The target is a band gap of 4.056 eV, with a tolerance of 0.050 eV, among 10 crystals that contain gallium. Each candidate is calculated in turn with PBE in CP2K. These calculations start from structures that had already been relaxed with PBEsol. For each candidate, the table gives the mean atomic mass, which is known beforehand.

\begin{tabular}{lr}
\hline
candidate & mean atomic mass (u) \\
\hline
Zr3Nb3Ga2 (Pmm2) & 86.48 \\
GaInBi2O6 (P-6m2) & 69.85 \\
Ga3InB2P6 (P-4m2) & 44.29 \\
LaScGaN3 (I4mm) & 49.27 \\
Al3GaSbAs3 (R3m) & 62.15 \\
Ga5AsP4 (Cm) & 54.74 \\
Al2GaB5N8 (Pm) & 18.11 \\
GaInAs2 (R3m) & 83.60 \\
Ga3SbN4 (Amm2) & 48.37 \\
Ta3Ga2Mo3C4 (P3m1) & 84.85 \\
\hline
\end{tabular}

For crystals that contain gallium, earlier results suggest that the band gap is mostly smaller where the mean atomic mass is higher. Candidates are chosen with this in mind.

First in line is GaInBi2O6, with a band gap of 1.293 eV.

The result falls short of the target. Moving to a lower mean atomic mass, the next candidate is Ga3InB2P6 (44.29 u), which gives 0.411 eV.

The result for Ga3InB2P6 moved away from the target, against the rule of thumb, so mean atomic mass is not all that counts. The search goes on. Since the value is below the target, a candidate with a lower mean atomic mass is chosen: Al2GaB5N8, at 18.11 u. Its result is 4.088 eV.

The search ends here, since this crystal meets the target of 4.056 eV.